Question: which of 12 crystals of space group Cm has a density of 6.971 g/cm³, within 0.100 g/cm³? We calculate the density with PBE+D3(BJ) in VASP, one candidate at a time.

The mean atomic mass is known for all candidates. Here it is:

```
candidate     mean atomic mass (u)
Al2InBN4                     29.45
TaWSe4                      113.45
ReMo2S6                      63.39
GaSb3Te6                    120.06
HfSnTeSe3                   110.29
Bi4Te3Se3                   145.56
InSb3Te6                    124.57
BiSb3Te3SeS2                110.02
VGaAs2I2                     87.38
InBiSb2Te6                  133.29
GaB3SbN3                     33.24
HfPt2TeS5                    95.17
```

Earlier results for crystals of space group Cm show that those with a higher mean atomic mass mostly have a higher density. That guides the choice here.

We start with GaSb3Te6, which gives 6.540 g/cm³.

Too low, so we go to a higher mean atomic mass: InBiSb2Te6 (133.29 u), which gives 6.984 g/cm³.

That fits, so the search stops with this crystal after two runs.